Which biaxial strain in the (0001) plane brings the volume per atom of MnNi6O8 (R-3m) to 9.91 Å³ within 0.01 Å³? PET-OMat-S runs in UPET 0.3.1 decide it. Runs are possible only at -0.5, 0, +0.5 and +1 %.

The first setting, +1 %, gives 10.09 Å³.

Value too high. Because stretching a crystal usually gives it more volume, the search moves to +0.5 %. Result: 10.03 Å³.

The last two points, joined by a straight line, give about −0.50 %. Closest available is −0.5 %, giving 9.91 Å³.

That meets the target of 9.91 Å³ within tolerance after three runs. Search complete.